The band gap of crystals that contain magnesium: locating a crystal with a wanted value

Here it is shown how one of 10 crystals that contain magnesium can be found with a band gap within 0.10 eV of 0.44 eV. Each calculation is made with PBEsol in VASP and covers a single candidate. The following table lists the mean atomic mass of each candidate, which is already known.

```
candidate,mean atomic mass (u)
MgCdGe2O4 (R3m),43
Mg4TeSe2S (P3m1),52
Mg2Cd2HgSe4S (Pm),82
Mg2SiGeN4 (P2_1),26
MgSnO2 (Pmc2_1),44
Mg3ZnSi2Sn2O12 (R3),31
MgZn3Si2Ge2N8 (P1),33
Mg3SeS2 (P31m),36
MgCd2CoO4 (R3m),47
K3NaMg4Sb4 (I4mm),60
```

Among crystals that contain magnesium, a higher mean atomic mass has mostly been found together with a smaller band gap in earlier results. The search is guided by this rule.

The search is started with Mg4TeSe2S. Its band gap comes out as 1.37 eV.

The value is too high. The next candidate is therefore K3NaMg4Sb4, whose mean atomic mass of 60 u is higher, and 1.17 eV is found for it.

The result lies above the target. For this reason Mg2Cd2HgSe4S is taken next, as its mean atomic mass is higher (82 u). A value of 0.45 eV is obtained.

This crystal is therefore the one that was looked for, and the search is complete.